**Selection of crystals of space group P-3m1 that contain tin by c-axis Drude plasma energy**

The search seeks, among 12 crystals of space group P-3m1 that contain tin, one with a c-axis Drude plasma energy of 6.0 eV to within 0.1 eV, calculating each candidate in turn with r2SCAN in the unnamed code.

From earlier calculations, the candidates have the following Fermi velocities.

```
candidate,mean Fermi velocity (×10⁵ m/s)
NiCuSn2,9.0
CoAuSn2,6.5
NiAgSn2,8.2
CuAgSn2,10.7
CuPdSn2,10.7
AgPdSn2,10.2
AuRhSn2,8.7
NiAuSn2,7.8
NiPdSn2,7.8
AuPdSn2,10.2
PdPtSn2,9.2
AgAuSn2,10.5
```

The choice is guided by earlier results for crystals of space group P-3m1 that contain tin, in which the c-axis Drude plasma energy is mostly higher where the Fermi velocity is higher.

For CuAgSn2, the first candidate, the c-axis Drude plasma energy comes out as 6.2 eV.

Too high, so the search turns to a lower Fermi velocity, choosing AgAuSn2 (10.5 ×10⁵ m/s), which gives 6.1 eV.

The search ends here, as this crystal fulfils the requirement.